This search determines the biaxial strain in the (0001) plane that brings the density of states near the Fermi level of ReSeS (P-3m1) to 0.70 states/eV per atom, within 0.01 states/eV per atom. Calculations use r2SCAN+rVV10 and are performed in VASP. The crystal structures were relaxed beforehand with PBE+D3(BJ). Runs are available only at the following settings: -2, -1, 0, +1 and +2 %.

At 0 %, the calculated value is 0.63 states/eV per atom.
The value is too low, and the direction of change is not yet known. A second run at +2 % gives 0.70 states/eV per atom.
The result agrees with the target of 0.70 states/eV per atom within the tolerance. The search is complete after two runs.